Target: a volume per atom of 17.72 Å³ for Y2Ni3PCl (R3m), within 0.01 Å³. Setting varied: strain along [0001] under uniaxial stress. Method: PBE in VASP. Values are available at -2, -1, 0, +1 and +2 %. Other settings have no entries.

The search begins at 0 %, with a result of 17.64 Å³. The value so far is too low. Since stretching a crystal usually gives it more volume, the next run uses +1 %. It gives 17.68 Å³. Drawing a straight line through the last two results puts the target near +2.0 %. The closest setting we can use is +2 %. The result is 17.72 Å³. This matches the target of 17.72 Å³ within the tolerance. The search stops after three runs.